Out of 10 gallium-doped crystals, we want the one with a change in volume per atom of −1.96 %, within 0.04 %. Candidates are calculated in turn with MACE-MPA-0+D3(BJ), using MACE.

Earlier calculations give the distance to the site's neighbours of each candidate. The table below lists them.

```
candidate  crystal structure                      defect  mean distance to neighbours (Å)
MgSiAs2                I-42d  Ga-doped, cell of 32 atoms                            2.436
MgCdTe2                  R3m  Ga-doped, cell of 28 atoms                            2.678
BaSi2                   Pnma  Ga-doped, cell of 24 atoms                            2.518
Al7Sb3As4                R3m  Ga-doped, cell of 42 atoms                            2.504
MgZnO2                  P3m1  Ga-doped, cell of 32 atoms                            1.895
AlInCdO4                 R3m  Ga-doped, cell of 28 atoms                            1.972
Al5InP6                   Cm  Ga-doped, cell of 24 atoms                            2.374
GeO2                P4_2/mnm  Ga-doped, cell of 24 atoms                            1.958
W4Se7S                  P3m1  Ga-doped, cell of 36 atoms                            2.541
Si3N4                  I-43d  Ga-doped, cell of 28 atoms                            1.895
```

For gallium-doped crystals, earlier results point to a pattern: when the distance to the site's neighbours is larger, the change in volume per atom is mostly smaller. We choose candidates with that in mind.

1. The first candidate is Ga-doped AlInCdO4, and its change in volume per atom comes out as 1.17 %.
2. Too high, which points to a larger distance to the site's neighbours. Ga-doped MgCdTe2, at 2.678 Å, gives −1.97 %.

That matches the target −1.96 % within the tolerance, so this is the crystal we wanted.